**Adjusting the strain along [010] under uniaxial stress to bring AlIn2Se3 (P1) to a target band gap**

Aim: find the strain along [010] under uniaxial stress at which AlIn2Se3 (P1) has a band gap of 1.31 eV (tolerance 0.01 eV). Method: r2SCAN+D3(BJ), run in VASP. Calculations are limited to the settings 0, +1.2, +2.4 and +3.6 %.

Run 1, at +3.6 %, gives 1.10 eV. A value below the target at the end of the range leaves only one direction open. The run with +2.4 % comes next and gives 1.21 eV. The last two runs, joined by a straight line, meet the target at roughly +1.3 %. Using +1.2 %, the nearest available, gives 1.31 eV. Inside the tolerance, so search finished. Total: three runs.